## Search over pressure for a target mean nearest-neighbour distance of Al3In3As4N2 (P3m1)

The question addressed was at what pressure the mean nearest-neighbour distance of Al3In3As4N2 (P3m1) would be 2.300 Å, with a tolerance of 0.001 Å. It was answered by a series of PET-OMat-S calculations in UPET. Runs were possible only at the following settings: 0, 0.5, 1 and 1.5 GPa.

The initial setting was 0 GPa, for which 2.309 Å was obtained.

The current value was too high, and because pressure usually brings the atoms closer together, the search turned to the side this implied. At 1 GPa the result was 2.300 Å.

This met the target of 2.300 Å within the tolerance, and no further runs were made.